At which biaxial strain in the (001) plane does the density of Ba2ZrSnO6 (P4/mmm) reach 6.47 g/cm³, within 0.01 g/cm³? This is answered here by calculations with PET-OMat-S+D3(BJ) in UPET 0.3.1. For reference, the available settings are -0.5, 0, +0.5 and +1 %, and no others.

A first run is made at 0 %. The result is 6.57 g/cm³.

The current value is too high. From physics, stretching a crystal usually lowers its density, so the search steps to +1 %. This gives 6.47 g/cm³. That is close enough to the target of 6.47 g/cm³, and the search stops here.